The question here is which of 9 crystals of two elements has a volume per atom of 16.33 Å³, within 0.50 Å³, where the volume per atom is calculated with HSE12 in VASP 6.6.1 one candidate at a time. We already have the mean atomic mass for all candidates, and it is listed here.

\begin{tabular}{lrr}
\hline
candidate & structure & mean atomic mass (u) \\
\hline
HgTe & wurtzite & 164.09 \\
AuSn & CsCl type & 157.84 \\
ScN & rock salt & 29.48 \\
TiSe & WC type & 63.42 \\
HfSe & WC type & 128.73 \\
AlN & rock salt & 20.49 \\
AuSn & NiAs type & 157.84 \\
TaPt & CsCl type & 188.01 \\
TiPt & CsCl type & 121.47 \\
\hline
\end{tabular}

Among crystals of two elements, a higher mean atomic mass has mostly gone together with a larger volume per atom in earlier results. We use this to choose the next candidate.

Starting with ScN, the volume per atom is 11.34 Å³. Below target. A candidate with a higher mean atomic mass is taken: TiSe, mean atomic mass = 63.42 u, giving 16.49 Å³. Since the result agrees with the target value, 16.33 Å³, within the tolerance, this is the crystal we wanted.